**Matching a required density within a set of crystals that contain antimony**

The aim is to find, among 8 crystals that contain antimony, one with a density of 6.950 g/cm³ to within 0.090 g/cm³. I compute the density for one candidate at a time using PET-OMAD-S in UPET.

The mean atomic mass is already known for every candidate and is listed below.

```
candidate             mean atomic mass (u)
Al6Sb2As3P (Cm)                       55.1
Ga3SbP2 (P3m1)                        65.5
Al3Ga2In2Sb7 (I-4m2)                  93.0
SnSb (Pmna)                          120.2
Sb4Te5Se (C2/m)                      120.4
Ga5Sb4As (P4/mmm)                     91.1
Ga3InSb2As2 (Pm)                      89.7
Ga4SbP3 (R3m)                         61.7
```

For crystals that contain antimony, earlier results indicate that the density is mostly higher where the mean atomic mass is higher. This guides my choice.

For the first candidate, Al6Sb2As3P, the calculation gives 3.763 g/cm³. Since the value is too low, the next candidate should have a higher mean atomic mass. I take SnSb (120.2 u), which yields 7.246 g/cm³. Too high. A crystal with a lower mean atomic mass comes next, namely Ga5Sb4As at 91.1 u, which gives 6.939 g/cm³. This crystal is the one sought, as its value is close enough to 6.950 g/cm³ to meet the tolerance.